The aim is to find, among 15 crystals of space group Imma, one with a formation energy of −0.273 eV/atom, within 0.060 eV/atom. Candidates are calculated one after another with PBEsol in Quantum ESPRESSO.

The table below gives the mean atomic mass of each candidate, known in advance.

```
candidate,mean atomic mass (u)
Zr2SiN4,38
ScAlN2,25
RbHg2,162
ZrSi2N4,29
ZnInPt,125
WMoN,98
Si2GeN4,26
ZrVMn,66
CsSnI2Br,117
TiVRe,95
ZrNbN2,53
TiNbC2,41
FePtB2,68
BaZrPb2Se7,109
Rb4HCl3,56
```

The search relies on a trend seen in earlier results for crystals of space group Imma. Those with a higher mean atomic mass mostly have a higher formation energy.

1. The first calculation, for CsSnI2Br, gives −1.202 eV/atom.
2. Since the value is too low, RbHg2 is chosen next for its higher mean atomic mass, 162 u. It gives −0.253 eV/atom.

That settles it: this is the crystal that was looked for.